There are 12 crystals of four elements to choose from. The aim is an effective electron mass of 0.22 mₑ, within 0.03 mₑ. Candidates are calculated one after the other with PBE in Quantum ESPRESSO.

Each candidate's minimum direct gap is available from earlier calculations. These values appear in the table that follows.

```
candidate,structure,minimum direct gap (eV)
YScAl2O6,P4/mmm,2.10
Ta4AgBiO12,P-1,2.61
CsRbSnCl6,F-43m,2.51
Zn3Cd2TeSe4,Imm2,0.45
AlGa5As2P4,P3m1,0.81
La4ZnHgSe8,I-4,1.45
ZnCd2TeSe2,P3m1,0.47
HfSi4GeN8,I-4,2.37
Cd3TeSeS,Cm,0.41
Ag4SiCO6,C2,0.87
K3PSe2S2,Fmm2,2.14
MgPbTeSe,R3m,0.95
```

We draw on earlier results for crystals of four elements. In these, a larger minimum direct gap usually comes with a larger effective electron mass. The search is guided accordingly.

We begin with Cd3TeSeS. The result is 0.06 mₑ.

Too low. We move to a larger minimum direct gap and select ZnCd2TeSe2, with 0.47 eV. There the value is 0.06 mₑ.

This is too low. The next candidate should have a larger minimum direct gap. We take Ag4SiCO6, with a minimum direct gap of 0.87 eV. It gives 0.55 mₑ.

The value is too high. A smaller minimum direct gap is called for, so AlGa5As2P4 comes next (0.81 eV). The result is 0.22 mₑ.

This is the crystal we were looking for.